Matching a wanted elastic constant C13 within crystals of space group R3m

The aim is to find which of 10 crystals of space group R3m has an elastic constant C13 of 69.3 GPa to within 1.0 GPa. Candidates are taken one at a time and calculated with PET-MAD-S 1.6 in UPET. For each candidate, the mean nearest-neighbour distance from earlier calculations is listed here.

| candidate | mean nearest-neighbour distance (Å) |
|---|---|
| SrHfBiSb | 3.05 |
| SiGe9 | 2.44 |
| GaIn4As3P2 | 2.53 |
| GeBi2Te2Se2 | 2.90 |
| CdHgTeS | 2.64 |
| TiMoSiC | 2.24 |
| InAuSb2 | 2.71 |
| YScAl2N4 | 2.17 |
| Ga4Sb2PN | 2.31 |
| GaIn4As3N2 | 2.29 |

In crystals of space group R3m, as earlier results show, the elastic constant C13 mostly decreases as the mean nearest-neighbour distance becomes larger. This served as our guide in the search.

First we calculate CdHgTeS and obtain 32.2 GPa.

Since the value is too low, the next choice is GaIn4As3N2, with a smaller mean nearest-neighbour distance of 2.29 Å. Its result is 46.5 GPa.

The last result falls short, so we go to YScAl2N4, where the mean nearest-neighbour distance is smaller (2.17 Å). The calculation gives 69.6 GPa.

This crystal is the one the search was after. Finding it took three runs in total.